Selection of a crystal with a given volume per atom from a set of crystals of space group Cmce

Calculations with PBE in VASP are used to find, among 11 crystals of space group Cmce, a crystal whose volume per atom equals 19.87 Å³ to within 0.80 Å³. Only one candidate is calculated at a time.

For all candidates, the mean atomic mass is available beforehand. The values are listed below.

| candidate | mean atomic mass (u) |
|---|---|
| Mn2GeSn2 | 83.99 |
| La2NiO4 | 57.22 |
| K2NiPbAs2 | 82.32 |
| VMnGaSn2 | 82.60 |
| SrCa2CrBi3 | 120.96 |
| Ba3MnSb3 | 118.89 |
| La2Co2Sn | 102.88 |
| Sn | 118.71 |
| Ba3MnP3 | 79.98 |
| Mn2Cr2NiGe4 | 62.56 |
| La2PdO4 | 64.03 |

Among crystals of space group Cmce, earlier results indicate that the volume per atom is mostly larger where the mean atomic mass is higher. This trend was used in selecting candidates. A first calculation is performed for Mn2Cr2NiGe4 and yields a volume per atom of 14.33 Å³. As the value falls short of the target, a candidate with a higher mean atomic mass is chosen, namely Ba3MnP3 (79.98 u), which yields 30.34 Å³. Based on a straight line through the last two values, the target lies at a mean atomic mass of approximately 68.59 u. The closest candidate not yet calculated is La2PdO4, at 64.03 u, and its result is 15.29 Å³. No further candidate was identified. On the basis of the calculated values and the rule applied throughout the search, a mean atomic mass between 64.03 u and 79.98 u would be required, and no untried crystal lies in this range. The closest value obtained was 15.29 Å³, for La2PdO4.